**Finding the biaxial strain in the (11-20) plane that gives AlCuO2 (P6_3/mmc) a wanted volume per atom**

The question here concerns AlCuO2 (P6_3/mmc): what biaxial strain in the (11-20) plane brings its volume per atom to 9.53 Å³, give or take 0.02 Å³? Calculations with WC, carried out in SIESTA, provide the answer. The calculations, however, can only be carried out at -3.6, -2.4, -1.2 and 0 %, and at no other settings.

At -2.4 %, the initial run gives a value of 9.67 Å³. The result up to this point is too high. It is known that stretching a crystal usually gives it more volume, so the setting has to be shifted accordingly, and with -3.6 % the calculation gives 9.52 Å³.

This meets the target of 9.53 Å³ within the tolerance, and so the search is finished. An interpolation between the runs places the setting for exactly 9.53 Å³ at about -3.52 %.